A search was made for the biaxial strain in the (0001) plane that brought the maximum zone-centre phonon frequency without LO shift of AlIn2Sb2As (P3m1) to 336.10 cm⁻¹, within 0.40 cm⁻¹, using calculations with PBEsol in VASP. The calculations were restricted to -1.2, 0, +1.2 and +2.4 %, and no other settings were available.

The initial setting was 0 %, for which 341.65 cm⁻¹ was obtained.

Being too high, the result called for a second run, since one run alone did not indicate the direction. At -1.2 %, the value was 344.83 cm⁻¹.

A straight line through the last two results reached the target at about +2.1 %. The nearest available setting was +2.4 %, which gave 336.22 cm⁻¹.

This met the target of 336.10 cm⁻¹ within the tolerance, and no further runs were made.